# A screen of crystals of space group Cm by band gap

The aim is to find, among 9 crystals of space group Cm, a crystal whose band gap is 0.766 eV to within 0.100 eV. Candidates were calculated one after another using PBEsol in VASP 6.6.1. Structural relaxation was carried out beforehand with PBE, and the resulting structures were used without further change.

The following table gives the previously known mean atomic mass for every candidate.

```json
[
  {"candidate": "TaNb5N6", "mean atomic mass (u)": 60.79},
  {"candidate": "Sc3Zn2GaO8", "mean atomic mass (u)": 33.10},
  {"candidate": "TaSi3Ge2C2", "mean atomic mass (u)": 54.31},
  {"candidate": "Si2SnC3", "mean atomic mass (u)": 35.15},
  {"candidate": "AlGaIn2O6", "mean atomic mass (u)": 42.23},
  {"candidate": "GaAl3N4", "mean atomic mass (u)": 25.84},
  {"candidate": "Mg2ZnCdS4", "mean atomic mass (u)": 44.33},
  {"candidate": "Si2Ge4Sn3C", "mean atomic mass (u)": 71.48},
  {"candidate": "Al4SbAsP2", "mean atomic mass (u)": 45.82}
]
```

Within crystals of space group Cm, the mean atomic mass and the band gap have mostly moved in opposite directions in earlier results, those with a higher mean atomic mass having a smaller band gap. The next candidate is chosen accordingly.

A first calculation on Si2Ge4Sn3C yields 0.000 eV. The value lies below the target. TaSi3Ge2C2, whose mean atomic mass is lower at 54.31 u, is therefore calculated next and gives 0.000 eV. The next candidate is Al4SbAsP2, selected for its lower mean atomic mass of 45.82 u, since the previous value was too low. Its result is 0.724 eV. This is the crystal that was looked for, and the search concludes after three runs.